At what biaxial strain in its plane does the minimum direct gap of AlGaTe2 (single layer) come to 2.36 eV? A result within 0.02 eV is accepted, and each run is made with PBEsol in Quantum ESPRESSO. Calculations can be carried out at the following settings only: -1.6, -0.8, 0, +0.8 and +1.6 %.

First, the calculation is carried out at 0 %. The result is 2.23 eV. A value below the target is obtained, and a second point is needed to see the trend. At +1.6 %, the result is 1.96 eV. A straight line through the last two runs reaches the target at about -0.77 %. The nearest available setting is -0.8 %, which gives 2.29 eV. Drawing a straight line through the two most recent results places the target at about -1.31 %. The calculation is carried out at -1.6 %, the setting closest to this, giving 2.35 eV. The result agrees with the target within the tolerance, so the search is stopped after four runs.